My goal was to find, among 10 crystals of space group P6_3/mmc, one whose band gap comes to 0.837 eV within 0.040 eV. I ran r2SCAN calculations in GPAW for one candidate at a time. The structures themselves come from an earlier relaxation with PBE.

I already had the mean atomic mass for all of them:

| candidate | mean atomic mass (u) |
|---|---|
| Li3Bi | 57.4 |
| Li3Sb | 35.6 |
| Li3P | 12.9 |
| Ge | 72.6 |
| NiPtSi | 94.0 |
| ScN | 29.5 |
| Li3As | 23.9 |
| TaC | 96.5 |
| ScSb | 83.4 |
| Mg3Cd | 46.3 |

The choice was guided by earlier results on crystals of space group P6_3/mmc: those with a higher mean atomic mass mostly have a smaller band gap.

The first candidate was Li3P. Its band gap is 1.111 eV. Too high. Next I took ScN, whose mean atomic mass is higher (29.5 u), and got 0.837 eV. So this one fits, and I did not need to look further.